## Worked example: choosing among crystals of four elements by band gap

The task is to pick from 13 crystals of four elements the one whose band gap comes within 0.09 eV of 2.75 eV. Calculations with HSE06@PBE in GPAW are run for one candidate at a time. Before these calculations, the structures were relaxed with PBEsol, a different method. The mean atomic mass is already known for every candidate and is listed in the table below.

```
candidate,structure,mean atomic mass (u)
Cs2TeI3Br3,R3m,112.6
InAg6AuS4,R-3,90.6
BaTlSiH,P3m1,92.7
RbLiMgF4,P4/mmm,27.5
NaInICl,P4/mmm,75.0
Mg3CdSe2S2,P3m1,50.9
ZrSnPb2O6,Pmm2,72.0
AlIn2BN4,I-4,40.4
ZnCdSi2S6,R3,42.6
Na3LiNb4N8,R-3m,35.0
Al3Ga3PN5,P1,32.6
Ga3InC6N12,R3,25.6
MgZnGe2O4,P3m1,37.4
```

For crystals of four elements, earlier results indicate that mean atomic mass and band gap mostly run against each other. A higher mean atomic mass tends to mean a smaller value of band gap, and we let this steer the search.

The search opens with ZnCdSi2S6, whose band gap is 2.38 eV. That falls short, so we pick a candidate with a lower mean atomic mass, namely MgZnGe2O4 (37.4 u), which yields 1.81 eV. The step to MgZnGe2O4 went against the rule of thumb and away from the target. The mean atomic mass alone does not settle the matter, so we go on. We are below the target and therefore move to a lower mean atomic mass. For Ga3InC6N12, at 25.6 u, we find 3.06 eV. If the last two results are joined by a straight line, the target falls at a mean atomic mass of about 28.5 u. The remaining candidate closest to this is RbLiMgF4, with 27.5 u, and we find 7.77 eV. This time the rule of thumb fails: RbLiMgF4 lies further from the target than before, so the mean atomic mass cannot be all that counts. The search continues. We are above the target and therefore move to a higher mean atomic mass. For Na3LiNb4N8, at 35.0 u, we find 2.09 eV. A straight line through the last two results puts the target at a mean atomic mass of about 34.1 u. Of the candidates left, Al3Ga3PN5 comes nearest with 32.6 u, and it gives 2.77 eV. This is the crystal we were looking for, and it took six runs to find it.